Calculations with PBEsol in VASP 6.6.1 are used to find the biaxial strain in the (0001) plane at which the strain normal to the plane of ScVAs2 (R-3m) equals -1.04 % to within 0.20 %. Calculations are restricted to the settings -1.6, -0.8, +0.8 and +1.6 %.

At +0.8 %, the first calculation yields -0.76 %.

The result so far is too high, and a crystal that is stretched in a plane usually gets thinner across it. On that basis the search continues with +1.6 %, which returns -1.54 %.

Outcome: no setting found. The results for the neighbouring settings +0.8 % and +1.6 % enclose the target, -1.04 %, but each lies outside the tolerance. Of the two, +0.8 % comes closest with -0.76 %, and interpolating linearly gives the target at roughly +1.09 %.